We looked for the biaxial strain in the (0001) plane at which the volume per atom of MgGeN2 (R3m) comes to 11.53 Å³, give or take 0.05 Å³. All runs were done with PBEsol in Quantum ESPRESSO 7.5. We only have calculations at -2.4, -1.2, 0, +1.2 and +2.4 %, so those are the settings to choose from.

Starting at 0 %, we get 11.97 Å³.

So far the result is too high. We know that stretching a crystal usually gives it more volume, so the search moves to −2.4 %. That run gives 11.51 Å³.

This lands within the tolerance around the target of 11.53 Å³, so no further runs are needed.